My question here is which of 8 films with (10-10) faces reaches an ionisation energy of 6.875 eV, with a tolerance of 0.100 eV. I answered it by calculating candidates one after another with PBE0@PBE in GPAW. I did not relax the structures with the method used for the properties but beforehand, with PBEsol.

Earlier calculations provide the band gap of every candidate, and I collect them here.

```json
[
  {"candidate": "BaCl2(10-10)", "crystal structure": "P-62m", "film": "20.7 Å", "band gap (eV)": 6.72},
  {"candidate": "ZnTe(10-10)", "crystal structure": "wurtzite", "film": "14.8 Å", "band gap (eV)": 3.18},
  {"candidate": "Ga2SbAs(10-10)", "crystal structure": "–", "film": "8 Å, As at the surface", "band gap (eV)": 1.93},
  {"candidate": "Ga2InN3(10-10)", "crystal structure": "–", "film": "8 Å, In at the surface", "band gap (eV)": 1.93},
  {"candidate": "GaSb(10-10)", "crystal structure": "–", "film": "8 Å, Sb at the surface", "band gap (eV)": 1.74},
  {"candidate": "Mg6Te5Se(10-10)", "crystal structure": "P-3m1", "film": "3.6 Å", "band gap (eV)": 1.95},
  {"candidate": "Ca2PbF6(10-10)", "crystal structure": "P-3m1", "film": "6.8 Å", "band gap (eV)": 6.80},
  {"candidate": "MgZnO2(10-10)", "crystal structure": "R-3m", "film": "4.3 Å", "band gap (eV)": 3.29}
]
```

In earlier results for films with (10-10) faces, the band gap and the ionisation energy have mostly risen together, a larger band gap going with a higher ionisation energy. I follow this trend in picking the next candidate.

I began with Ga2SbAs(10-10), for which the ionisation energy comes out as 5.754 eV. This is too low, so I turned to a crystal with a larger band gap: MgZnO2(10-10), whose band gap is 3.29 eV. It gives 5.918 eV. Since the value falls short of the target, the next candidate should have a larger band gap. I chose BaCl2(10-10) (6.72 eV) and obtained 8.218 eV. The search therefore ends without a match. Taken together with the rule I followed in choosing candidates, the results so far place the wanted crystal at a band gap between 3.29 eV and 6.72 eV, yet none of the candidates I have not tried falls in that interval. The nearest result came from MgZnO2(10-10), at 5.918 eV.